Which of 10 crystals that contain tin has a band gap of 0.298 eV, within 0.070 eV? The band gap is calculated for one candidate at a time. The calculations use PBEsol+D3(BJ) in PySCF 2.15.1. The crystal structures were relaxed beforehand with HSE06.

No calculation is needed for the mean atomic mass. It is known for every candidate, as listed.

```
candidate       mean atomic mass (u)
ZnCdSn2O6 (R3)                    51
SnSiO4 (P6_3)                     35
SnSe2 (Fd-3m)                     92
ZnSnO3 (R3c)                      46
CdSnO3 (R3c)                      56
Sn4Se7S (R3m)                     88
SnS2 (Fd-3m)                      61
SnO2 (P6_322)                     50
Sn4Se5S3 (Cm)                     80
Sn2SeS3 (R-3m)                    69
```

Earlier results for crystals that contain tin show a trend. Those with a higher mean atomic mass mostly have a smaller band gap. This guides the choice.

The search begins with ZnSnO3. The band gap is 1.239 eV. Too high. The next candidate needs a higher mean atomic mass. That is Sn2SeS3, at 69 u. Its result is 0.784 eV. That is too high. So the next crystal should have a higher mean atomic mass. The choice is Sn4Se5S3, with a mean atomic mass of 80 u. It gives 0.396 eV. The last two results define a straight line. That line meets the target at a mean atomic mass near 83 u. So Sn4Se7S is next, at 88 u. It yields 0.337 eV. The search ends here. This crystal is the one sought.